The aim was to find the strain along [001] under uniaxial stress at which the volume per atom of GeSnSe4 (P2/m) reached 23.710 Å³, within 0.008 Å³. This was done with PBE+D3(BJ) calculations in GPAW. Runs were possible at -1, 0, +1 and +2 % and at no intermediate or further settings.

The search began at 0 %, which gave 23.775 Å³.

The result up to this point had been too high. As stretching a crystal usually gives it more volume, −1 % lay on the side that should correct this, and it gave 23.704 Å³. Since this fell within the tolerance, the search stopped after two runs.